Which of 10 films with (11-20) faces has an ionisation energy of 6.1 eV, give or take 0.1 eV? To answer this, we calculate the ionisation energy of one candidate after another, using r2SCAN+rVV10 in VASP. All calculations start from structures that were relaxed with r2SCAN in a previous step. From earlier calculations we know the band gap of each candidate, and these values are collected in the table that follows.

```
candidate	crystal structure	film	band gap (eV)
MgTe(11-20)	wurtzite	6.8 Å	3.233
InBP2(11-20)	R3m	7.3 Å	0.791
Zr2HfS6(11-20)	P-3m1	9.4 Å	0.515
AlBN2(11-20)	P3m1	8.6 Å	3.153
Mg2TeSe(11-20)	–	8 Å, Te at the surface	3.235
GaBN2(11-20)	P3m1	7.2 Å	2.374
In2AsP(11-20)	P3m1	4.2 Å	2.163
Ge3Sn(11-20)	R3m	4.2 Å, H-capped	1.940
CdPbSeS(11-20)	P3m1	8.1 Å	1.729
MgZnO2(11-20)	P3m1	8.2 Å	2.574
```

For films with (11-20) faces, earlier results suggest that a larger band gap mostly goes with a higher ionisation energy. This trend helps us decide which candidate to try next.

1. We begin the search with AlBN2(11-20), obtaining an ionisation energy of 5.4 eV.
2. The result lies below the target. Following the rule of thumb, we pick a crystal whose band gap is larger, namely Mg2TeSe(11-20) (3.235 eV), and obtain 6.3 eV.
3. Because the value is above the target, we look for a smaller band gap and take MgTe(11-20) (3.233 eV). Its result is 6.1 eV.

With this result the search is over, because this crystal is the one being sought.